To find a Young's modulus of 104 GPa, within 5 GPa, among 11 crystals of space group Cm, I ran r2SCAN calculations in the unnamed code for one candidate after another.

The table below gives the mean nearest-neighbour distance of the candidates, taken from earlier calculations.

| candidate | mean nearest-neighbour distance (Å) |
|---|---|
| AlGaInSb3 | 2.6878 |
| Al6SbAs4P | 2.4421 |
| HgCdSe2 | 2.6620 |
| Li2GeSe3 | 2.3389 |
| AlGaInAs3 | 2.4813 |
| AlIn2BP4 | 2.2316 |
| Sc2SiGeO7 | 1.7463 |
| SiGe2Sn | 2.4568 |
| AlGaInN3 | 1.9405 |
| AlGaInP3 | 2.3916 |
| SiGe | 2.3825 |

The choice of the next candidate is guided by earlier results for crystals of space group Cm, in which a larger mean nearest-neighbour distance mostly coincided with a lower Young's modulus. The first candidate is SiGe, with a calculated Young's modulus of 152 GPa. Since the result is above the target, I chose a crystal with a larger mean nearest-neighbour distance, namely HgCdSe2 (2.6620 Å), which gave 39 GPa. A linear estimate from the last two results points to a mean nearest-neighbour distance near 2.5012 Å. The closest remaining candidate is AlGaInAs3, at 2.4813 Å, which gives 99 GPa. With this result, the crystal sought has been found, after three runs.